We look for the strain along [001] under uniaxial stress that gives LuAuSn (half-Heusler) a mean nearest-neighbour distance of 2.8845 Å, within 0.0005 Å. Each run is a PBE calculation in SIESTA. Runs were possible at a fixed set of settings only. These were -1.6, -0.8, 0, +0.8 and +1.6 %.

The search begins at 0 %, with a result of 2.8870 Å.

The search tries -1.6 % next and gets 2.8825 Å. The reason for this choice is simple. The value was too high, and stretching a crystal usually moves its atoms apart.

Draw a straight line through the last two points. It reaches the target near -0.89 %. At -0.8 %, the nearest option, the result is 2.8847 Å.

The target is reached at -0.8 %, where the result is 2.8847 Å.